## Searching films that contain phosphorus for a target ionisation energy

Among 9 films that contain phosphorus, we want the one whose ionisation energy lies within 0.07 eV of 6.73 eV. We calculate the ionisation energy for one candidate at a time with PBEsol, using VASP. Keep in mind that the geometries come from an earlier relaxation with r2SCAN. From earlier calculations, the band gap of each candidate is already known:

| candidate | crystal structure | film | band gap (eV) |
|---|---|---|---|
| P3N5(100) | Imm2 | 5.2 Å | 1.80 |
| Ca4P2O(100) | I4/mmm | 11.3 Å | 0.20 |
| In6SbAs2P3(10-10) | P31m | 19.5 Å | 0.46 |
| BaCd2P2(11-20) | P-3m1 | 8.9 Å | 0.72 |
| B2PN(11-20) | R3m | 8.6 Å | 0.20 |
| Al6SbAs3P2(010) | Cm | 6.1 Å | 0.88 |
| AlBPN(11-20) | P3m1 | 11.1 Å | 1.48 |
| B4PN3(010) | Cm | 6.8 Å | 1.12 |
| Al2PN(100) | P-4m2 | 16.0 Å | 0.61 |

We rely on a trend seen earlier for films that contain phosphorus: where the band gap is larger, the ionisation energy is mostly higher as well. This helps decide which candidate comes next.

1. The first candidate is Al2PN(100), and its ionisation energy comes out at 4.82 eV.
2. The result falls short, so we pick P3N5(100), with a larger band gap of 1.80 eV. Its result is 6.75 eV.

That result is within the tolerance, so this crystal is the one sought.